**Tuning the strain normal to the plane of AlCuC2O6 (R-3) by biaxial strain in the (0001) plane**

The question is at which biaxial strain in the (0001) plane the strain normal to the plane of AlCuC2O6 (R-3) reaches 0.78 %, within 0.10 %. I answer it with r2SCAN calculations in the unnamed plane-wave code. I can run the calculations only at the following settings: -1.5, -0.75, +0.75 and +1.5 %.

The first run, at +1.5 %, gives -1.35 %. The last run left the value too low. Given that a crystal that is stretched in a plane usually gets thinner across it, the next setting should be +0.75 %. With it I get -0.70 %. I estimate the target at about -0.96 % with a straight line through the previous two runs. Running at -0.75 %, the nearest setting, I obtain 0.73 %. The target of 0.78 % is reached at -0.75 %, with 0.73 %. This concludes the search after three runs.